Screening films with (100) faces by ionisation energy

Which of 15 films with (100) faces has an ionisation energy of 6.83 eV, within 0.10 eV? The ionisation energy is calculated for one candidate at a time, with HSE06@PBE in GPAW. All structures come from an earlier relaxation with LDA.

The band gap of every candidate is known from earlier calculations. Here they are.

```
candidate,crystal structure,film,band gap (eV)
SiGeN2O(100),P2_1,14.3 Å,4.71
SiPbO4(100),Pmn2_1,6.0 Å,1.75
Al2InSb2As(100),I-4m2,8.6 Å,1.18
ZnHgF4(100),–,"10 Å, F at the surface",3.44
ZrHfO4(100),Pmmn,3.5 Å,5.49
Mg2ZnO3(100),P2_1/m,5.1 Å,2.63
IrSbS(100),Pmn2_1,3.8 Å,0.79
Ga2InAs3(100),Imm2,8.1 Å,1.63
SiGe4(100),C2/m,"5.7 Å, H-capped",2.38
Al2O3(100),C2/m,5.7 Å,6.25
HfO2(100),P4_2/nmc,5.3 Å,4.12
LiAgS(100),Cmcm,6.8 Å,3.03
Zn3SeS2(100),Imm2,3.8 Å,3.90
ZrO2(100),P4_2/nmc,10.7 Å,5.35
Al3AsP2(100),Imm2,3.9 Å,3.00
```

A rule from earlier results applies to films with (100) faces. Those with a larger band gap mostly have a higher ionisation energy. So the band gap guides the choice.

First up: SiGe4(100), with an ionisation energy of 5.36 eV.

This falls short. A larger band gap should help, so HfO2(100) is tried. Its band gap is 4.12 eV, its result 5.64 eV.

The value is below the target. Next is ZrO2(100), with a larger band gap of 5.35 eV. It gives 6.80 eV.

That is close enough to 6.83 eV. The search ends after three runs.